Calculations with PBEsol, run in SIESTA, were set up to find the biaxial strain in the (0001) plane at which the strain normal to the plane of LiAsO3 (R-3) reached 0.567 %, give or take 0.050 %. Only a fixed set of settings was available for the simulations: -1.6, -0.8, +0.8 and +1.6 %.

The first run, at +1.6 %, gave -0.466 %. The value so far was too low. Since a crystal that is stretched in a plane usually gets thinner across it, the next run used -0.8 %, which gave 0.267 %. A straight line through the last two runs reached the target at about -1.78 %. The nearest available setting was -1.6 %, which gave 0.549 %. The search stopped at -1.6 %, where the value of 0.549 % met the target. It had taken three runs.